The goal is a mean nearest-neighbour distance of 2.1777 Å for HfMo3N4 (P-3m1), within 0.0030 Å. The setting varied is the shear strain between [1-100] and [0001]. Calculations use PBEsol in VASP 6.6.1. Runs are possible only at the following settings: 0, +2.25, +4.5 and +6.75 %.

At +6.75 %, the first run gives 2.1243 Å. With +4.5 %, the second run gives 2.1414 Å. It is chosen because the first run, made at the end of the range, gave a value that is too low. Only one side of the range was left to search.

The linear estimate through the two latest points is −0.3 %. Rounded to an available setting, this is 0 %. The calculation there gives 2.1763 Å. The result matches the target of 2.1777 Å within the tolerance. No further runs are needed.